From a set of 11 films with (110) faces, a crystal with an ionisation energy of 5.605 eV (tolerance 0.100 eV) is sought. The calculations are carried out with PBE0@PBE in GPAW, for one candidate at a time. The structural parameters on which these values rest were obtained in an earlier relaxation with LDA. For each candidate, the band gap is available from earlier work and appears in the table below.

```
candidate       crystal structure                     film  band gap (eV)
IrSbS(110)                 Pmn2_1                   12.1 Å            1.4
In2SbAs(110)                    –   9 Å, As at the surface            1.8
In5Sb3P2(110)                   –   11 Å, P at the surface            1.4
Si4SO7(110)                     –   12 Å, S at the surface            5.2
GaN(110)              zinc blende                    7.9 Å            3.6
CsAg2Cl3(110)                   –   8 Å, Ag at the surface            2.8
ZnGeAs2(110)                I-42d                    7.9 Å            1.6
InSb(110)                       –  11 Å, Sb at the surface            1.7
In5Sb3As2(110)                  –  11 Å, As at the surface            1.6
Si4SeO7(110)                    –  12 Å, Se at the surface            4.5
CsRb2Cl3(110)                   –   8 Å, Rb at the surface            6.3
```

The search is guided by earlier results for films with (110) faces: in these, a larger band gap is mostly accompanied by a higher ionisation energy.

The search begins with CsRb2Cl3(110), for which the calculated ionisation energy is 7.015 eV. With the value too high, Si4SeO7(110) is chosen next for its smaller band gap of 4.5 eV. The calculation returns 7.764 eV. The result for Si4SeO7(110) moved away from the target, contrary to the rule of thumb, which shows that the band gap alone does not decide the outcome. The search continues. With the value too high, ZnGeAs2(110) is chosen next for its smaller band gap of 1.6 eV. The calculation returns 5.620 eV. With this result inside the tolerance, the crystal sought has been found after three runs.